### Adjusting shear strain between [11-20] and [1-100] to reach a target band gap in MgTe (wurtzite)

Calculations at the r2SCAN level in the unnamed code are used here to find at which shear strain between [11-20] and [1-100] the band gap of MgTe (wurtzite) equals 3.05 eV, within 0.01 eV. We can run the calculations at 0, +1.5, +3 and +4.5 %, and at no other settings.

At 0 %, the first result is 3.16 eV.

Starting from an end setting gave a result that is too high. The search therefore proceeds in the one direction left open, to +1.5 %, where the result is 3.13 eV.

From the last two runs, a straight line puts the target at about +5.5 %. Closest to that is +4.5 %, with a result of 3.05 eV.

That is close enough to 3.05 eV, and the search stops after three runs.